Which of the crystals that contain copper comes closest to the wanted bulk modulus

The goal is a bulk modulus of 265 GPa, within 9 GPa, among 13 crystals that contain copper. The candidates are calculated one by one with r2SCAN in the unnamed plane-wave code.

For each candidate, the formation energy is known from earlier work, and the table below summarises it.

```
candidate,formation energy (eV/atom)
Ni3Cu3Sn2 (P-6m2),-0.0475
LiCuIBr (P3m1),-1.0396
AlCu2AgTe4 (I-42m),-0.2233
Cu3Pt (Cu3Au type),-0.1603
InCuSeS (Pmm2),-0.6016
InCuTeS (P1),-0.4543
CuPtIrRu (P4mm),-0.0430
CuIr3 (P-6m2),0.1082
AlInCu2O4 (P-3m1),-1.6991
AlCu2Pt (P-3m1),-0.1694
AlCu (P4/mmm),-0.1752
CuAu2Sn3 (R-3c),-0.0806
AlCuIrRu (P4mm),-0.2069
```

To pick candidates, we rely on what earlier results for crystals that contain copper show: those with a higher formation energy mostly also have a higher bulk modulus.

Starting with InCuSeS, the bulk modulus is 68 GPa. Below target. The next choice is CuIr3, with a higher formation energy of 0.1082 eV/atom. Its result is 306 GPa. From a straight line through the previous two points, the target should correspond to a formation energy near -0.0141 eV/atom. CuPtIrRu, with -0.0430 eV/atom, is the closest candidate left and comes out at 268 GPa. Since the result agrees with the target value, 265 GPa, within the tolerance, this is the crystal we wanted.